Goal: find which of 13 crystals that contain selenium has a maximum atomic spin moment of 1.0 μB, within 0.1 μB. The maximum atomic spin moment is calculated for one candidate at a time with LDA in CP2K 2026.2. Volume per atom of each candidate, from earlier calculations:

```
candidate	structure	volume per atom (Å³)
FeSe2	P6_3/mmc	17.889
MoSeO4	Cmmm	11.298
CrAsSe3	C2/m	21.347
Mn2BiSbSe4I2	Cm	25.628
Cr2Se3	R-3	17.913
MnCdSe2	R-3m	20.139
Mn2SeS	P4mm	16.523
MnZnSe2	Cm	22.281
VSnSe2S2	Pm	20.647
MnBiSe2I	C2/m	25.924
MgMn3Se4	P-4m2	23.326
MnSbSe2I	C2/m	25.331
MnSe	R-3m	18.062
```

Earlier results for crystals that contain selenium show that those with a larger volume per atom mostly have a larger maximum atomic spin moment. This guides the choice.

The search begins with MnSe, whose maximum atomic spin moment is 4.4 μB. The value lies above the target. A smaller volume per atom is called for, and MoSeO4, at 11.298 Å³, gives 0.9 μB. The search ends here, with this crystal as the answer.